The task is to bring the in-plane stress of AgAuF4 (I4/mcm) to -1.19 GPa, within 0.10 GPa, by changing the biaxial strain in the (001) plane. Each run is an r2SCAN calculation in VASP. Only a fixed set of settings can be used. These are -2, -1, +1 and +2 %.

At +2 %, the first run gives 1.03 GPa. From physics we know that more stretching needs more tensile stress. The current value is too high, so we move to +1 %. The result is 0.54 GPa. By a straight line through the last two runs, the target lies near -2.5 %. The nearest setting is -2 %. It yields -1.13 GPa. This meets the target. The search is over after three runs.